The question is which pressure gives Ti2SiPb3O9 (P4/mmm) a mean nearest-neighbour distance of 2.0282 Å, to within 0.0010 Å. I answered it with PBEsol calculations in VASP. Runs are only available at 0, 2.5, 5, 7.5 and 10 GPa.

At 0 GPa the result is 2.0474 Å. Pressure usually brings the atoms closer together. With the current value too high, that points to 2.5 GPa, and the run there gives 2.0398 Å.

Not far enough yet. Going further, to 5 GPa, gives 2.0326 Å. A linear estimate from the last two runs points to about 6.5 GPa, so I ran the nearest setting, 7.5 GPa: 2.0257 Å. No setting reaches 2.0282 Å within the tolerance. 5 GPa and 7.5 GPa are neighbours and bracket it, but both miss. The closest is 7.5 GPa with 2.0257 Å, and a straight line between the two results crosses 2.0282 Å at about 6.6 GPa.